**Pressure required for a given static permittivity of GeN2 (Pa-3)**

At which pressure does the static permittivity of GeN2 (Pa-3) come to 15.0, within 0.1? Calculations with PBEsol, performed in VASP 6.6.1, are used to answer this. Calculations are available only at the following settings: 0, 5, 10, 15 and 20 GPa.

The first run, at 20 GPa, gives 13.6. The first run used the setting at one end of the available range, and its result was too low. Only settings on one side therefore remain, and the next run uses 10 GPa. It gives 14.5. From a straight line through the previous two points, the target should be reached at roughly 4.4 GPa. The next run, at 5 GPa, gives 15.1. The result is close enough to the target, and the search stops after three runs.

All runs discussed in the preceding text are summarized in the table below, in order of execution.

| pressure (GPa) | static relative permittivity |
|---|---|
| 20 | 13.6 |
| 10 | 14.5 |
| 5 | 15.1 |